### Biaxial strain in the (0001) plane required for a given band gap of Al2O3 (R-3c)

Calculations with PBE in Quantum ESPRESSO 7.5 determine which biaxial strain in the (0001) plane brings the band gap of Al2O3 (R-3c) to 6.22 eV, within 0.03 eV. Only the settings -3.6, -2.4, -1.2 and 0 % are accessible to the calculations.

Starting point: 0 %, with a result of 5.79 eV. Because the starting setting lies at the edge of the range and its result is too low, the remaining settings all lie on one side. Of these, -1.2 % is run next and yields 6.02 eV. The last two runs define a straight line that meets the target at about -2.2 %. At -2.4 %, the nearest setting available, the result is 6.21 eV. That lies within the tolerance, so no further run is needed. Total: three runs.